The aim is to find, by calculation with MACE-MPA-0 in MACE, the biaxial strain in the (010) plane for which the volume per atom of AgHgPd2 (C2/m) equals 17.67 Å³ within 0.03 Å³. Calculations are available at -2, -1, 0, +1 and +2 % and at no other settings.

The search opens with a run at 0 %, which gives 17.34 Å³. With the current result too low, the next step follows from the fact that stretching a crystal usually gives it more volume. That step is +1 %, and its value is 17.49 Å³.

A linear estimate from the last two results puts the target near +2.2 %. The closest setting that can be used is +2 %, where the result is 17.66 Å³. Here the result agrees with the target of 17.67 Å³ to within the tolerance, and the search closes after three runs.

Gathered here, in the order of their execution, are all the runs described in this section.

```
strain (%),volume per atom (Å³)
0,17.34
1,17.49
2,17.66
```